Locating the biaxial strain in the (001) plane at which NbBi (I4_1md) reaches a target density

For NbBi (I4_1md), we search for the biaxial strain in the (001) plane that brings the density to 10.734 g/cm³ within 0.010 g/cm³. Each run is a PBE calculation in GPAW 26.7.0. We can run the calculation at -1.6, -0.8, 0, +0.8 and +1.6 %, and at no other setting.

The first run, at 0 %, gives 10.809 g/cm³. The result so far is too high, and stretching a crystal usually lowers its density. On that basis the search continues with +1.6 %, which returns 10.646 g/cm³. Drawing a straight line through the last two results, we expect the target at about +0.74 %. The nearest setting we can use is +0.8 %, and it gives 10.729 g/cm³. With this result inside the tolerance, the search is complete. It took three runs in total.